For ScTaC2 (R-3m), which biaxial strain in the (0001) plane gives a density of 8.703 g/cm³, within 0.020 g/cm³? I find out by running PBE calculations in CP2K. I can only run the calculations at -0.8, 0, +0.8 and +1.6 %, so the answer must be picked from these settings.

Starting at 0 %, I obtain 8.903 g/cm³. With the value too high, I look at what we know: stretching a crystal usually lowers its density. This points me to +0.8 %, and that run gives 8.800 g/cm³.

A straight line through the last two runs reaches the target at about +1.55 %. The nearest setting available is +1.6 %, and it gives 8.699 g/cm³. This is within the tolerance of the target, so I stop here after three runs.

All runs from this section appear in the table below, in the same order as I made them.

| strain (%) | density (g/cm³) |
|---|---|
| 0 | 8.903 |
| 0.8 | 8.800 |
| 1.6 | 8.699 |